The minimum direct gap of Ga4In4Se7S (P3m1) as a function of pressure

At which pressure does the minimum direct gap of Ga4In4Se7S (P3m1) reach 0.81 eV, within 0.02 eV? Calculations with LDA in VASP 6.6.1 are used to answer this. Calculations are available at 0, 2, 4 and 8 GPa and at no other settings.

At 0 GPa, the starting point, the result is 0.39 eV.

Since the first run sat at a limit of the range and undershot, the remaining candidates all lie on one side. Of these, 4 GPa comes next, with a result of 0.55 eV.

Moving the same way as before, but further, the next run at 8 GPa gives 0.81 eV.

This lies within the tolerance of the target, and the search ends after three runs.

Each of the runs discussed so far appears in the table that follows, arranged in order of execution.

```
pressure (GPa)  minimum direct gap (eV)
0                                  0.39
4                                  0.55
8                                  0.81
```